### Which strain along [111] under uniaxial stress gives TaC (rock salt) the volume per atom we want?

At which strain along [111] under uniaxial stress does the volume per atom of TaC (rock salt) reach 11.282 Å³, to within 0.010 Å³? Calculations with PBE in VASP can answer that. Here the choice is restricted: a run can be set up at -2, -1, 0, +1 and +2 %, but nowhere else.

The search opens at 0 %, with a result of 11.230 Å³. The result so far is too low, and physics points the way: stretching a crystal usually gives it more volume. Moving accordingly to +1 % gives 11.279 Å³. This lands close enough to the target of 11.282 Å³, and the search stops there.